This search finds the pressure that gives AlSb (R-3m) a lattice parameter a of 3.20 Å, within 0.01 Å. Each run is a PBEsol calculation in Quantum ESPRESSO 7.5. No setting other than 0, 2, 4 and 6 GPa can be run.

Starting at 4 GPa, the value is 3.18 Å.

The value so far is too low. Since pressure usually shortens the lattice parameters, the next run uses 2 GPa, which gives 3.20 Å. The value falls within the tolerance, and no further runs are needed.